**Locating a crystal with a set electron affinity among films with (010) faces**

The electron affinity of 10 films with (010) faces is calculated one candidate at a time, with PBE in VASP 6.6.1, until one reaches 3.9 eV within 0.1 eV.

The table gives the band gap of every candidate from earlier calculations.

\begin{tabular}{lrrr}
\hline
candidate & crystal structure & film & band gap (eV) \\
\hline
Al2GaIn2As5(010) & Cm & 8.4 Å & 1.214 \\
AlGaIn3As3N2(010) & Cm & 7.8 Å & 0.718 \\
MgHf2O5(010) & Cmcm & 10.4 Å & 3.555 \\
ZnCdO2(010) & Pmc2\_1 & 6.1 Å & 0.950 \\
ScGaN2(010) & Pmmn & 9.0 Å & 1.581 \\
YScInN3(010) & Imm2 & 9.5 Å & 1.267 \\
BeCd2Se2S(010) & Imm2 & 12.3 Å & 1.361 \\
Cd2SiO4(010) & Pbam & 9.7 Å & 0.574 \\
GeO2(010) & Pbcn & 8.1 Å & 1.279 \\
Al4SbAs3(010) & Cm & 10.4 Å & 0.705 \\
\hline
\end{tabular}

Within films with (010) faces, earlier results show band gap and electron affinity mostly moving in opposite directions, a larger band gap with a smaller electron affinity. This guides the search.

1. For Cd2SiO4(010), the first candidate, the electron affinity is 4.7 eV.
2. The value lies above the target, so Al2GaIn2As5(010) is chosen for its larger band gap, 1.214 eV. It yields 3.9 eV.

Al2GaIn2As5(010) meets the target with 3.9 eV, after two runs.